Tuning the density of SnO2 (rutile) by biaxial strain in the (110) plane

At what biaxial strain in the (110) plane does the density of SnO2 (rutile) come to 6.75 g/cm³, within 0.02 g/cm³? Calculations with r2SCAN in VASP will settle this. The calculations are limited to a fixed set of settings, namely -2, -1, 0, +1 and +2 %, and no values in between are available.

We begin at +2 % and obtain 6.65 g/cm³. The value so far is too low. Since stretching a crystal usually lowers its density, the next setting should lie on the side this indicates, and so we take 0 %, which gives 6.87 g/cm³. A straight line through the last two runs reaches the target at about +1.1 %. The nearest available setting is +1 %, and it gives 6.76 g/cm³. That meets the tolerance, and we can stop after three runs.